### A search among crystals that contain lithium for a prescribed volume per atom

The target is a volume per atom of 7.5 Å³, within 0.7 Å³, among 12 crystals that contain lithium. The volume per atom is obtained for one candidate at a time from PBE+D3(BJ) calculations in the unnamed code. The mean atomic mass of each candidate is already known and is listed below.

```
candidate  structure  mean atomic mass (u)
LiNbO3           R3c                    30
LiP2            Cmce                    23
Li2SnF3         P3m1                    32
LiSe2          P-3m1                    55
LiSe6         P6/mmm                    69
LiPb4O8          P-4                    74
LiH        rock salt                     4
LiBr       rock salt                    43
LiF        rock salt                    13
LiB8          P6/mmm                    10
LiSe2       fluorite                    55
CsLi         WC type                    70
```

In earlier results for crystals that contain lithium, the mean atomic mass and the volume per atom mostly rise together: a higher mean atomic mass goes with a larger volume per atom. This is used to select candidates. The search begins with LiP2, which gives 15.0 Å³. Since the value is too high, a candidate with a lower mean atomic mass follows, namely LiF with 13 u. The calculation gives 8.0 Å³. The result matches the target of 7.5 Å³, so this is the crystal that was looked for.